**Finding the pressure that gives ZrHfC2 (R-3m) a chosen lattice parameter c**

In this part I wanted to find out at which pressure the lattice parameter c of ZrHfC2 (R-3m) reaches 16.140 Å, within 0.010 Å. To answer this I ran calculations with PBE in VASP 6.6.1. My calculations are limited to the settings 0, 2.5, 5 and 10 GPa.

My first run, at 0 GPa, gave 16.204 Å. The value so far was too high. Since pressure usually shortens the lattice parameters, I moved to 5 GPa, which gave 16.093 Å. I drew a straight line through my last two results, which crosses the target near 2.9 GPa. The nearest setting available was 2.5 GPa, giving 16.147 Å. That is close enough to the target of 16.140 Å, and the search ended after three runs.